# Matching a target maximum zone-centre phonon frequency without LO shift within a set of crystals that contain mercury

The question is which of 9 crystals that contain mercury has a maximum zone-centre phonon frequency without LO shift of 321 cm⁻¹, within 8 cm⁻¹. The maximum zone-centre phonon frequency without LO shift is calculated for one candidate at a time with Stillinger-Weber in LAMMPS.

Each candidate's mean atomic mass is known beforehand and shown below.

```
candidate,mean atomic mass (u)
CdHg3S4 (P3m1),105.30
Hg5SeS4 (Cm),121.02
ZnCdHgS3 (Cm),79.09
Cd3Hg2Te5 (R3m),137.64
Hg2SeS (P6_3mc),128.05
Hg4TeSe3 (P3m1),145.86
Hg5Te2Se2S (R3m),144.82
Hg6Te3SeS2 (P31m),144.12
Zn3Hg3TeSe2S3 (P31m),98.30
```

Earlier results show that, for crystals that contain mercury, those with a higher mean atomic mass mostly have a lower maximum zone-centre phonon frequency without LO shift. The choice of candidates follows this. The first candidate is ZnCdHgS3, with a maximum zone-centre phonon frequency without LO shift of 438 cm⁻¹. Since the result is too high, I moved to a crystal with a higher mean atomic mass, namely Hg5SeS4 (121.02 u), which gives 346 cm⁻¹. Drawing a straight line through the last two points, the target corresponds to a mean atomic mass near 132.41 u. The nearest remaining crystal is Hg2SeS (128.05 u), which gives 338 cm⁻¹. A linear estimate based on the last two results points to a mean atomic mass of around 142.99 u. I took Hg6Te3SeS2, whose mean atomic mass of 144.12 u is closest, and got 325 cm⁻¹. With this result the crystal counts as a match for 321 cm⁻¹, and no further candidates need to be checked.